Using PBEsol in VASP, we searched among 12 crystals of space group Pmm2 for one whose effective electron mass is 0.44 mₑ, allowing a deviation of 0.02 mₑ, and calculated the candidates one by one.

For each of the candidates, the minimum direct gap is available from previous calculations, as shown below.

```
candidate     minimum direct gap (eV)
Zr2HfSnO8                         2.6
Sr2LaTaO6                         2.6
ScAuSn2O6                         1.1
B4P3N                             0.5
Al3GaSb2As2                       0.5
KNaHf4Bi2O12                      3.5
Si3SnC4                           1.2
SrZr2PbS6                         0.7
Ba2TiPbO6                         0.9
Ga5BAs6                           0.5
Ca2LaNbO6                         2.7
AlGa5As4P2                        1.0
```

The selection was guided by the trend seen earlier for crystals of space group Pmm2, in which a larger minimum direct gap mostly comes with a larger effective electron mass. The first candidate was B4P3N, whose effective electron mass came out as 0.36 mₑ. With the value below the target, we moved to AlGa5As4P2, whose minimum direct gap of 1.0 eV is larger, and found 0.07 mₑ. The calculation for AlGa5As4P2 did not follow the rule of thumb and led away from the target, so the minimum direct gap cannot be the whole story. We pressed on with the remaining candidates. As that fell short of the target, KNaHf4Bi2O12 followed, a crystal with a larger minimum direct gap (3.5 eV), and it gave 0.52 mₑ. With the value above the target, we moved to Ca2LaNbO6, whose minimum direct gap of 2.7 eV is smaller, and found 0.63 mₑ. The result for Ca2LaNbO6 moved away from the target, contrary to the rule of thumb, so the minimum direct gap is evidently not all that counts. We continued the search from there. With the value above the target, we moved to Si3SnC4, whose minimum direct gap of 1.2 eV is smaller, and found 0.29 mₑ. The result was too low. We therefore chose a candidate with a larger minimum direct gap, Zr2HfSnO8 with 2.6 eV, and obtained 0.45 mₑ. With this result the sought crystal had been found, and no further candidates were examined.